**The biaxial strain in the (0001) plane that gives TiMo3N4 (P-3m1) a chosen in-plane stress**

At which biaxial strain in the (0001) plane does the in-plane stress of TiMo3N4 (P-3m1) come to 6.58 GPa, within 1.00 GPa? Calculations with LDA in GPAW answer this. Runs are possible at -2, -1, +1 and +2 % only.

The search begins at +2 %, which yields 13.34 GPa. The current value is too high. It is known that more stretching needs more tensile stress. This points the search to +1 %, and the run there gives 7.07 GPa. The value falls within the tolerance of the target, which ends the search.